## Search for an effective electron mass target among crystals that contain barium

Target: effective electron mass = 1.13 mₑ ± 0.04 mₑ. Candidates: 12 crystals that contain barium. Method: PBEsol in VASP, one candidate per run.

For each candidate, the minimum direct gap is available from earlier calculations. The values are these:

```json
[
  {"candidate": "BaAlGaH2O3", "structure": "P-62c", "minimum direct gap (eV)": 2.748},
  {"candidate": "BaAg2S2", "structure": "I4/mmm", "minimum direct gap (eV)": 1.042},
  {"candidate": "Ba3Sc2O6", "structure": "I4/mmm", "minimum direct gap (eV)": 1.978},
  {"candidate": "BaMgZrHfO6", "structure": "Pmmm", "minimum direct gap (eV)": 2.058},
  {"candidate": "BaSrZrSnO6", "structure": "P4/mmm", "minimum direct gap (eV)": 2.249},
  {"candidate": "BaCa2S3", "structure": "P-3m1", "minimum direct gap (eV)": 2.392},
  {"candidate": "Ba2Ca2BiSbS", "structure": "I4mm", "minimum direct gap (eV)": 0.439},
  {"candidate": "BaHg2Si2S7", "structure": "Pc", "minimum direct gap (eV)": 1.860},
  {"candidate": "Ba2ScNbO6", "structure": "Amm2", "minimum direct gap (eV)": 1.498},
  {"candidate": "BaNaTiNbO6", "structure": "F-43m", "minimum direct gap (eV)": 1.654},
  {"candidate": "Ba2LaNbO6", "structure": "Pmm2", "minimum direct gap (eV)": 2.788},
  {"candidate": "Ba2TeO5", "structure": "C2/c", "minimum direct gap (eV)": 2.450}
]
```

For crystals that contain barium, earlier results indicate that the effective electron mass is mostly larger where the minimum direct gap is larger. The search uses this as a guide.

The first run, on BaCa2S3, yields 0.41 mₑ. Too low. Next: Ba2LaNbO6, with a larger minimum direct gap (2.788 eV). Result: 1.46 mₑ. A linear estimate gives about 2.664 eV for the minimum direct gap required. Among the candidates not yet calculated, BaAlGaH2O3 is closest at 2.748 eV. Its result is 1.15 mₑ. This is the crystal sought. The search is complete after three runs.